Out of 8 crystals of space group Cm, we wanted the one whose minimum direct gap is 0.201 eV, give or take 0.040 eV. Each candidate was calculated in turn with PBE, using GPAW 26.7.0.

From earlier calculations, the formation energy of each candidate is already known:

| candidate | formation energy (eV/atom) |
|---|---|
| AlGa3InAs5 | -0.3449 |
| Sb2Te2Se | -0.1639 |
| Na2P2Te3S3 | -0.3460 |
| CdPbSeS | -0.5105 |
| ZnCd2Se2S | -0.6670 |
| Al4SbAs3 | -0.3859 |
| Si4Ge | 0.0141 |
| Tl6SbAsO6 | -0.8087 |

Among crystals of space group Cm, a higher formation energy has mostly gone with a smaller minimum direct gap in earlier results. I used that to guide the choice.

I started with ZnCd2Se2S, which gives 0.780 eV.

The result is above the target. I therefore moved to a crystal with a higher formation energy, namely Na2P2Te3S3 (-0.3460 eV/atom), which gives 1.177 eV.

The result for Na2P2Te3S3 moved away from the target, against the rule of thumb, so the formation energy is not all that counts. The search goes on. Because the result was too high, the search turned to a higher formation energy. Sb2Te2Se, with a formation energy of -0.1639 eV/atom, gave 0.209 eV.

This crystal is the answer, since its result is within the tolerance of the target.